The band gap of MoS2 (P6_3/mmc) should come to 0.89 eV, within 0.05 eV. Calculations in VASP with PBE show at which number of layers this happens. Structure relaxation precedes these calculations and uses PBE+D3(BJ). Runs are possible only at 1, 2, 3 and 5 layers.

Starting at 3 layers, the calculation returns 1.01 eV. The value lies above the target, and a single point gives no direction. We therefore try 2 layers and get 1.22 eV.

The value moved away from the target. We turn around and try 5 layers, which gives 0.88 eV. This lies within the tolerance, so the search ends after three runs.